The strain along [001] under uniaxial stress is to be found at which SiGe2Sn (P-4m2) has a volume per atom of 25.93 Å³, within 0.03 Å³. Calculations are done with PBE in VASP 6.6.1. Runs can be performed at the following settings only: 0, +1.2, +2.4 and +3.6 %.

First, +3.6 % is tried, giving 26.16 Å³. So far the result is too high. It is known that stretching a crystal usually gives it more volume. The next setting was therefore +1.2 %, which gave 25.86 Å³. A run at +2.4 % follows, between +1.2 % and +3.6 %, whose results enclose the target. It gives 26.01 Å³. The results of +1.2 % and +2.4 %, two neighbouring settings, lie on either side of 25.93 Å³. Neither is within the tolerance, so no setting is found. The nearer result is that of +1.2 %, 25.86 Å³. Interpolating linearly gives an estimate of about +1.8 %.